**Which biaxial strain in the (0001) plane gives WSnTe4 (P-6m2) the wanted density?**

For WSnTe4 (P-6m2), the task is to find the biaxial strain in the (0001) plane at which the density comes to 7.594 g/cm³, give or take 0.030 g/cm³. The runs were done with rev-vdW-DF2 in Quantum ESPRESSO 7.5. One thing to be aware of is that the setting cannot be varied freely. Runs are possible at -3, -1.5, 0, +1.5 and +3 % and at no other values.

A first run at 0 % gives 7.947 g/cm³. The current result is too high, and stretching a crystal usually lowers its density. Putting those two together, the next setting to try was +1.5 %. It gave 7.752 g/cm³. Drawing a straight line through the last two results puts the target at roughly +2.7 %. The closest setting I could use is +3 %, and it gives 7.582 g/cm³. That is within the tolerance, so the search stops here.

If it helps, this table lists each run from the first to the last.

| strain (%) | density (g/cm³) |
|---|---|
| 0 | 7.947 |
| 1.5 | 7.752 |
| 3 | 7.582 |